At which thickness of a hydrogen-capped film with (110) faces does SiC (zinc blende) reach a minimum direct gap of 1.893 eV, within 0.060 eV? I worked this out with PBE calculations in VASP. The setup allows runs at 4.6, 7.7, 10.8 and 13.9 Å, but not at any other setting.

The first run, at 13.9 Å, gave 1.754 eV.

Because the starting run was at the edge of the settings and fell short, the candidates narrowed to one side. Running 7.7 Å gave 2.190 eV.

The results at 7.7 Å and 13.9 Å bracket the target, so 10.8 Å came next. That gave 1.907 eV.

Since that falls inside the tolerance, no further runs were needed. In total it took three runs.